The aim is to find the share of Cd replaced by Mg at which ZnCd3Te4 (Cm) attains a volume per atom of 32.0 Å³, to within 0.1 Å³. Calculations with PBEsol in VASP provide the answer. We restrict the runs to 0, 33.3, 66.7 and 100 %, and no intermediate settings are computed.

At 0 %, the first calculation yields 32.6 Å³.

With the first run at the edge of the range and its value too high, every remaining candidate lies on one side. The search turns to 33.3 % and obtains 32.4 Å³.

A linear estimate places the target at about 100 %. Taking the nearest available setting, 100 %, we obtain 32.0 Å³.

The value now falls within the tolerance, which ends the search after three runs.